Task: find which of 8 films that contain selenium has an electron affinity of 4.125 eV, within 0.040 eV. The electron affinity is calculated for one candidate at a time, with r2SCAN+D3(BJ) in VASP 6.6.1. All geometries come from a prior relaxation with r2SCAN.

Band gap for each candidate, known from earlier calculations:

\begin{tabular}{lrrr}
\hline
candidate & crystal structure & film & band gap (eV) \\
\hline
SnSeS(110) & Imma & 10.6 Å & 0.853 \\
BiSeI(010) & Pnma & 4.2 Å & 2.374 \\
ZnHgSeS(11-20) & R3m & 8.1 Å & 1.549 \\
MgHgSe2(11-20) & R3m & 6.4 Å & 1.764 \\
Zn2TeSe(11-20) & P3m1 & 8.4 Å & 2.410 \\
Mg3HgSe2S2(11-20) & P3m1 & 4.1 Å & 2.964 \\
Zn3TeSeS(100) & Imm2 & 8.1 Å & 2.014 \\
Cd3Se2S(100) & I-4m2 & 8.6 Å & 1.831 \\
\hline
\end{tabular}

For films that contain selenium, earlier results show a trend: those with a larger band gap mostly have a smaller electron affinity. The search uses this.

Zn2TeSe(11-20) is calculated first and gives 3.371 eV. Too low. We choose MgHgSe2(11-20), with a smaller band gap of 1.764 eV. It gives 4.098 eV. This is the crystal in question, and the search is done.